# Determination of the biaxial strain in the (0001) plane at which Hf2NbMoN4 (P3m1) attains a target mean nearest-neighbour distance

The question addressed was at which biaxial strain in the (0001) plane the mean nearest-neighbour distance of Hf2NbMoN4 (P3m1) attains 2.2546 Å, within 0.0004 Å. It was answered by PBE calculations performed with VASP 6.6.1. Runs are available at -1.6, -0.8, 0, +0.8 and +1.6 % only.

The starting point was 0 %, for which 2.2494 Å was found. A value that is too low has been obtained up to this point. Since stretching a crystal usually moves its atoms apart, the setting +0.8 % is selected next, and the result is 2.2546 Å. This lies within the tolerance, and the search is ended.